Question for this entry: at which pressure does the lattice parameter c of LaFeSi (P4/nmm) come to 6.727 Å (within 0.030 Å)? I answer it with PBEsol runs in the unnamed plane-wave code. For this, I am restricted to runs at 0, 5, 10 and 15 GPa.

I started at 0 GPa and got 7.021 Å. Result is too high. From physics, pressure usually shortens the lattice parameters. Next I ran 10 GPa, and it gave 6.575 Å.

The last two runs, joined by a straight line, point to about 6.6 GPa. The closest I can take is 5 GPa, which gives 6.735 Å. Good enough: the result is within tolerance, and I made three runs in total.